The aim is to find the share of Pt replaced by Ni that gives AuPdPt2 (Pmm2) a lattice parameter c of 4.7253 Å, to within 0.0040 Å. Runs with EAM in LAMMPS 22 Jul 2025 settle the question. Runs are available only at the following settings: 0, 25, 50, 75 and 100 %.

The first run, at 100 %, gives 4.6856 Å.

The search started at one end of the range of settings. That first value was too low, so the search has to head the other way. Trying 50 % gives 4.7230 Å.

This result is close enough to the target of 4.7253 Å, and the search stops after two runs.